Among 12 crystals that contain oxygen, a crystal with a minimum direct gap of 4.191 eV, within 0.100 eV, is sought. Candidates are calculated one after the other with PBE+D3 in CP2K.

Below, the candidates are listed together with their mean nearest-neighbour distance, known from earlier calculations.

| candidate | structure | mean nearest-neighbour distance (Å) |
|---|---|---|
| SnO | P4/nmm | 2.2698 |
| LiBrO3 | R3m | 1.7717 |
| LiHO | P4/nmm | 1.3051 |
| AlAgO2 | R-3m | 1.9746 |
| GeO2 | I4_1/amd | 1.8871 |
| CaMgC2O6 | R-3 | 1.4906 |
| InBiO3 | Pnma | 2.2156 |
| CaSn2PbO6 | I-42m | 2.1867 |
| ZnO | zinc blende | 1.9970 |
| SO2 | Pmc2_1 | 1.5340 |
| GaInO3 | P6_3/mmc | 2.0140 |
| Sb4S3O3 | C2 | 2.2190 |

Earlier results for crystals that contain oxygen show that those with a larger mean nearest-neighbour distance mostly have a smaller minimum direct gap. This trend is used to guide the choice of candidates.

A first calculation was made for CaMgC2O6, giving 5.491 eV.

Since the result was too high, LiBrO3 was chosen next for its larger mean nearest-neighbour distance of 1.7717 Å. A value of 3.207 eV was obtained.

To bring the result up, a candidate with a smaller mean nearest-neighbour distance is needed. The next calculation is for SO2, with a mean nearest-neighbour distance of 1.5340 Å, and gives 4.205 eV.

With this result, the crystal sought is identified, and the search is stopped.